Lattice parameter c of H5C9SClO (P-1) as a function of pressure

For H5C9SClO (P-1), the lattice parameter c depends on pressure. Which value gives 11.073 Å, within 0.010 Å? r2SCAN+D4 calculations in the unnamed code decide. For this search, the available settings are 0, 0.5, 1 and 2 GPa. Values in between cannot be calculated.

The first run, at 0 GPa, gives 11.218 Å. Our value is too high. Because pressure usually shortens the lattice parameters, the search moves toward 0.5 GPa. That run gives 11.136 Å.

Next comes a linear estimate. The last two runs point to about 0.88 GPa. At 1 GPa, the closest setting, the result is 11.075 Å. Close enough. The target of 11.073 Å is reached, and the search ends after three runs.